The question addressed is which of 12 crystals that contain platinum has a band gap of 0.84 eV, within 0.03 eV. The band gap is calculated one candidate at a time with HSEsol in VASP 6.6.1. Prior to these calculations, all structures were relaxed with PBE+D3(BJ).

The mean atomic mass of each candidate is already known and is listed below.

| candidate | mean atomic mass (u) |
|---|---|
| PtSnS4 (P-3m1) | 74 |
| HfPtSe3S (Cm) | 107 |
| PtSe2 (CdI2 type) | 118 |
| ZrHfPt2Se8 (C2/m) | 108 |
| HfPtSe3S (Pm) | 107 |
| ZrPtSe4 (P2/m) | 100 |
| PtSnSe2S2 (Pm) | 89 |
| TiPtSe2S2 (Pm) | 78 |
| HfPtSe4 (P2/m) | 115 |
| ZrPtSe2S2 (Pm) | 85 |
| PtTe2 (CdI2 type) | 150 |
| Pt3Se5S (P3m1) | 112 |

Earlier results for crystals that contain platinum show that those with a higher mean atomic mass mostly have a smaller band gap. This trend is used to guide the choice of candidates. A first calculation was made for HfPtSe3S (Cm), giving 0.79 eV. Since the result was too low, ZrPtSe4 was chosen next for its lower mean atomic mass of 100 u. A value of 0.32 eV was obtained. The result for ZrPtSe4 moved away from the target, against the rule of thumb, so the mean atomic mass is evidently not all that counts. The search was continued. To bring the result up, a candidate with a lower mean atomic mass is needed. The next calculation is for PtSnS4, with a mean atomic mass of 74 u, and gives 1.18 eV. Drawing a straight line through the last two results gives a mean atomic mass of about 84 u for the target. Among those left, ZrPtSe2S2 (85 u) is nearest, and it yielded 0.83 eV. The target of 0.84 eV is met by this crystal, so the search is ended here.